A target lattice parameter a of 11.9142 Å for MgZn5O6 (Cm), within 0.0060 Å, is approached by varying the share of Zn replaced by Fe, with each run computed using r2SCAN in the unnamed code. Calculations were restricted to 0, 6.67, 10 and 20 %.

At 6.67 %, a value of 11.8171 Å is obtained. The result is too low. Since a single run does not indicate which direction to take, a further calculation at 20 % is made, yielding 11.9113 Å. With this value, the target of 11.9142 Å is reached within the tolerance after two runs, and the search was stopped.